This entry searches 9 films with (100) faces for an ionisation energy of 6.5 eV. A deviation of 0.1 eV is accepted. Each candidate is calculated in turn with PBE in Quantum ESPRESSO.

Earlier calculations provide the band gap for all candidates. The table gives them.

| candidate | crystal structure | film | band gap (eV) |
|---|---|---|---|
| Pb4TeS3(100) | C2/m | 7.1 Å | 0.5 |
| Ta2O5(100) | Pmmn | 9.7 Å | 2.3 |
| MgSiN2(100) | Pna2_1 | 10.6 Å | 2.2 |
| Cs2PdI2F4(100) | C2/m | 13.3 Å | 0.7 |
| Sr2RuMoO6(100) | I4/m | 11.2 Å | 0.2 |
| ZrTiO4(100) | C2/m | 5.1 Å | 2.3 |
| La4Se3N2(100) | Pnnm | 10.8 Å | 0.8 |
| Zn4CdTe4S(100) | Imm2 | 8.7 Å | 1.7 |
| YTaO4(100) | I-4m2 | 8.0 Å | 3.6 |

This search draws on earlier results for films with (100) faces. In those, the ionisation energy was mostly higher when the band gap was larger. The next candidate is chosen accordingly. The search starts with La4Se3N2(100). The result is 4.3 eV. The target is higher. Hence YTaO4(100) is tried, whose band gap is larger at 3.6 eV. Its value is 6.6 eV. With this result the search is complete after two runs. This crystal is the answer.